Among 12 crystals of space group C2/m that contain tellurium, I looked for one with a volume per atom of 22.23 Å³ (within 0.30 Å³), calculating the candidates one after another with PBE+D3(BJ) in VASP. For all candidates the mean atomic mass is known in advance, as shown in the following table.

```
candidate     mean atomic mass (u)
PtSnTe4                        137
Bi4AsTe4Cl                     146
Bi2Sb4Te6Se3                   127
Sb4Te4SeS                      111
SbAsTe2S                        97
Sb2Te2Se                       116
As2Te2Se                        97
Bi2Te2Se                       150
ZrHf2Te2Se4                    113
ZrTiTe4                        108
ZrTiPTe2                        85
Pt3Te2Se4                      128
```

Earlier results for crystals of space group C2/m that contain tellurium show that those with a higher mean atomic mass mostly have a larger volume per atom, which helps guide the choice of the next candidate.

Sb4Te4SeS was calculated first and gives a volume per atom of 29.15 Å³.

Being too high, this calls for a candidate with a mean atomic mass that is lower. ZrTiPTe2, at 85 u, gives 22.36 Å³.

This is the crystal we were looking for, so the search stops here.